Calculations with PBEsol in Quantum ESPRESSO determine which strain along [0001] under uniaxial stress brings the mean nearest-neighbour distance of InAlN2 (P3m1) to 1.949 Å, within 0.001 Å. The settings at which a run can be performed are -1.5, -0.75, 0, +0.75 and +1.5 %, and no intermediate values are available.

Run 1 is made at +1.5 %. Result: 1.960 Å.

So far the result is too high. It is known that stretching a crystal usually moves its atoms apart. The next setting is therefore +0.75 %, and it yields 1.956 Å.

The last two runs define a straight line that meets the target at about -0.56 %. At -0.75 %, the nearest setting available, the result is 1.949 Å.

With this result inside the tolerance of the target, the search is complete.